Runs with PBEsol in CP2K were carried out on RbI (rock salt) to find the pressure that gives an effective hole mass of 0.888 mₑ, within 0.020 mₑ. The choice of setting is confined to 0, 1.5, 3 and 4.5 GPa, as runs cannot be performed anywhere else.

A first run was made at 0 GPa, giving 1.040 mₑ. The first run used an extreme setting and gave too high a value. The search can therefore proceed in one direction only, and 3 GPa is selected next. The result is 0.797 mₑ.

According to a straight line through the last two points, the target lies at about 1.9 GPa. A run at the nearest setting, 1.5 GPa, yielded 0.886 mₑ. This agrees with the target of 0.888 mₑ within the tolerance. The search is therefore completed, after three runs.